Here the search runs over crystals, not settings: 9 crystals of space group P2/m that contain oxygen, each calculated in turn with SCAN in VASP, until one has a minimum direct gap of 1.15 eV within 0.10 eV. The structures used here come from an earlier relaxation with PBE, a different method.

Each candidate's mean atomic mass is already available:

```
candidate,mean atomic mass (u)
SrLi8MgB4O12,15.49
Hf3GeO8,61.34
HfSi2GeO8,36.27
GeSn3O8,46.40
Si2GeSnO8,31.29
ZrSi2GeO8,29.00
SrLi8CdB4O12,18.88
SrCaLi8B4O12,16.09
Zr3GeO8,39.52
```

We can use a trend from earlier results: in crystals of space group P2/m that contain oxygen, a higher mean atomic mass usually comes with a smaller minimum direct gap. The first candidate is HfSi2GeO8, with a minimum direct gap of 2.41 eV. Since the value is too high, the next candidate has a higher mean atomic mass: GeSn3O8 with 46.40 u, giving 1.18 eV. This is the crystal we were looking for.